At which biaxial strain in the (10-10) plane does the mean nearest-neighbour distance of TaSiC2 (P3m1) reach 1.956 Å, within 0.001 Å? Calculations with SevenNet-l3i5 in SevenNet answer this. Runs are possible only at -1, -0.5, 0, +0.5 and +1 %.

A first calculation at 0 % returns 1.961 Å. Next is -1 %, chosen because stretching a crystal usually moves its atoms apart and the value so far is too high. It gives 1.951 Å. Following a straight line through the last two runs leads to about -0.50 %. At -0.5 %, nearest to that, the result is 1.956 Å. The target of 1.956 Å is met within the tolerance, and the search is complete after three runs.

Run log, in chronological order:

| strain (%) | mean nearest-neighbour distance (Å) |
|---|---|
| 0 | 1.961 |
| -1 | 1.951 |
| -0.5 | 1.956 |